Biaxial strain in the (100) plane needed to reach a target density in HfTa2Ge6 (C222)

The task is to find the biaxial strain in the (100) plane at which HfTa2Ge6 (C222) has a density of 11.318 g/cm³, to within 0.030 g/cm³. The calculations use PET-MAD-S 1.6 in UPET 0.3.1. The data set covers the settings -3, -2, -1 and 0 % and no others.

The search starts at 0 %, and the value there is 10.963 g/cm³. Because stretching a crystal usually lowers its density, a result that is too low tells us which side to search on. The next run uses −1 % and gives 11.136 g/cm³. From the last two runs, a linear estimate places the target at roughly −2.1 %. The next run is at −2 %, the closest available setting, and yields 11.315 g/cm³. This meets the target within the tolerance, and the search stops after three runs.